## Searching crystals of space group I-42d for a target band gap

Among 8 crystals of space group I-42d, the workflow searches for one with a band gap of 0.49 eV within 0.05 eV. The band gap is obtained from rSCAN calculations in VASP, one candidate at a time. The crystal structures used here were relaxed beforehand with r2SCAN. The search is guided by the mean atomic mass, which is known for each candidate and listed here.

| candidate | mean atomic mass (u) |
|---|---|
| GeSnN2 | 55 |
| ZnGeAs2 | 72 |
| ZnSnP2 | 62 |
| ZnGeP2 | 50 |
| In2SbAs | 107 |
| In2AsP | 84 |
| MgSnAs2 | 73 |
| In2BiAs | 128 |

The choice of candidates is guided by earlier results for crystals of space group I-42d: there, a higher mean atomic mass mostly comes with a smaller band gap.

Starting with MgSnAs2, the calculated band gap is 0.94 eV.

Because the value is too high, the search turns to In2AsP, which has a higher mean atomic mass (84 u). The calculation gives 0.51 eV.

That meets the target of 0.49 eV within the tolerance, and the search stops after two runs.